The task is to find the share of K replaced by Rb at which KBr (rock salt) has an entropy at 298 K of 53.24 J/(K·mol of atoms), within 0.30 J/(K·mol of atoms), using PET-OMAD-S in UPET. Calculations are available only at the following settings: 0, 25, 50, 75 and 100 %.

Starting at 0 %, the value comes out as 48.85 J/(K·mol of atoms). Since the first run sat at the edge of the available settings and fell short, the next run uses 50 % from the remaining side. The result is 52.09 J/(K·mol of atoms). Drawing a straight line through the last two results puts the target near 68 %. At 75 %, the nearest setting, the value is 53.37 J/(K·mol of atoms). The value falls inside the tolerance around the target, 53.24 J/(K·mol of atoms), and the search ends.

The runs appear in the table below in the order in which they were carried out.

| share replaced (%) | entropy at 298 K (J/(K·mol of atoms)) |
|---|---|
| 0 | 48.85 |
| 50 | 52.09 |
| 75 | 53.37 |